We look for the biaxial strain in the (0001) plane at which Zr2CN (R-3m) has a volume per atom of 12.780 Å³. A result within 0.020 Å³ of this counts as a match. All runs use RPBE in SIESTA. It helps to know from the start that runs are possible only at -1, -0.5, 0, +0.5 and +1 % and at no setting in between.

We begin at 0 %. This first run gives 12.836 Å³. The value so far is too high. We know that stretching a crystal usually gives it more volume, so the next setting should lie on the side this points to. We try -0.5 %, which gives 12.744 Å³. The search stops here with no match. A straight line between the results for -0.5 % and 0 % reaches 12.780 Å³ at about -0.30 %, but those two neighbouring settings are the nearest we can use, and neither result is within the tolerance. The closer one is -0.5 %, at 12.744 Å³.